### Setting the biaxial strain in the (001) plane to obtain a target minimum direct gap for GaP (zinc blende)

Our question concerns GaP (zinc blende): what biaxial strain in the (001) plane brings its minimum direct gap to 2.77 eV, give or take 0.01 eV? To find out, we run G0W0@PBE calculations in ABINIT. The crystal structures used here had been relaxed beforehand with PBEsol. For this task, the runs have been set up at -3, -2, -1 and 0 % and at no other settings.

As a starting point we take -3 %, and the result is 2.83 eV. Since the first run already sat at an end of the range and came out too high, the search can only move the other way. -1 % gives 2.73 eV. If we draw a straight line through the two most recent results, it meets the target near -1.8 %. We therefore run at -2 %, the closest setting we can use, and get 2.79 eV. The search ends without a match. The neighbouring settings -2 % and -1 % give results on either side of the target of 2.77 eV, but neither falls within the tolerance. The closer of the two is -2 %, with 2.79 eV, and a straight line between the two results would reach the target at about -1.7 %.

The table below lists every run described above, in the order in which it was carried out.

```json
[
  {"strain (%)": -3, "minimum direct gap (eV)": 2.83},
  {"strain (%)": -1, "minimum direct gap (eV)": 2.73},
  {"strain (%)": -2, "minimum direct gap (eV)": 2.79}
]
```